The search covers 8 crystals that contain oxygen, and ends when a candidate with a band gap of 3.135 eV, within 0.080 eV, is found. Each PBEsol+U calculation is done in FLEUR. Before these calculations, the structures had been relaxed using PBEsol.

The mean atomic mass of each candidate is already known and is listed below.

| candidate | structure | mean atomic mass (u) |
|---|---|---|
| Ba2NiMoO6 | Fm-3m | 52.53 |
| MgAl2O4 | spinel | 20.32 |
| Al2CoO4 | spinel | 25.27 |
| BaSrNiMoO6 | F-43m | 47.56 |
| MnO | R-3m | 35.47 |
| ZnAl2O4 | spinel | 26.19 |
| CdAl2O4 | spinel | 32.91 |
| Sr2NiMoO6 | Fm-3m | 42.59 |

The choice is guided by earlier results for crystals that contain oxygen: in these, the band gap is mostly smaller where the mean atomic mass is higher. The search starts with MgAl2O4, which gives 5.216 eV. Too high, so Sr2NiMoO6 is chosen next for its higher mean atomic mass of 42.59 u. Its result is 1.895 eV. A linear estimate from the last two results points to a mean atomic mass of roughly 34.27 u. The closest remaining candidate is MnO, at 35.47 u, which gives 1.853 eV. MnO goes against the expected trend, moving the result away from the target. Other factors besides the mean atomic mass must matter. As the result is too low, the search moves to a lower mean atomic mass, choosing Al2CoO4 (25.27 u). This gives 3.178 eV. That matches the target of 3.135 eV, and the search stops after four runs.